Our target is a density of 9.540 g/cm³ for FeNi2Pd (R3m), with a tolerance of 0.006 g/cm³. The quantity to vary is the strain along [0001] under uniaxial stress. Calculations are done with r2SCAN in VASP 6.6.1. The calculations are limited to the settings -3, -2, -1 and 0 %.

The first run is at 0 %. It gives 9.500 g/cm³.

The value so far is too low. We know that stretching a crystal usually lowers its density. This tells us which side to search. The next setting is −1 %, and it gives 9.540 g/cm³.

This lies within the tolerance, so we are done.